# Tuning HfAl2PbO6 (I-42m) to a wanted volume per atom by varying the pressure

The question is at which pressure the volume per atom of HfAl2PbO6 (I-42m) reaches 9.50 Å³, within 0.04 Å³. I answered it with PET-MAD-S 1.6 calculations in UPET 0.3.1. The choice is limited to 0, 5, 10 and 20 GPa, so any answer has to be one of those.

I started at 0 GPa, which gives 10.33 Å³.
At this point the result is too high. The physics helps here: pressure lowers the volume per atom. So 10 GPa is the sensible next step, and it returns 9.86 Å³.
Fitting a straight line to the last two runs suggests 17.7 GPa. The closest setting on offer is 20 GPa, and the result is 9.48 Å³.
That is within the tolerance, so the search stops here.